The question is which of 10 crystals that contain hydrogen has a minimum direct gap of 3.90 eV, within 0.10 eV. I calculate the minimum direct gap for one candidate at a time with PBE+D3 in SIESTA.

For each candidate the volume per atom is available from earlier calculations and is listed here.

```
candidate          volume per atom (Å³)
AlHO2 (Pmn2_1)                     7.08
LiH2N (P-42_1m)                    6.96
Ba2H3Se6N (P-62m)                 24.12
LuAuH2F2 (R3m)                    14.14
KNaH2O2 (Pm)                      13.02
LiH2N (I-4)                        7.66
CuH4C5SN3 (P2_1)                  11.53
RbNaH2O2 (Pm)                     16.05
RbNaHI (P4mm)                     33.80
Ba2H3NO6 (P-62m)                  13.35
```

Among crystals that contain hydrogen, a larger volume per atom has mostly gone with a smaller minimum direct gap in earlier results. I let this guide my choice. I start with Ba2H3Se6N. Its minimum direct gap comes out as 0.68 eV. The value is below the target. I move to LiH2N (I-4), whose volume per atom is smaller (7.66 Å³), and obtain 3.55 eV. The last value is too low. I continue with LiH2N (P-42_1m), whose volume per atom of 6.96 Å³ is smaller, and get 3.95 eV. This crystal is the one I was looking for, so the search ends here.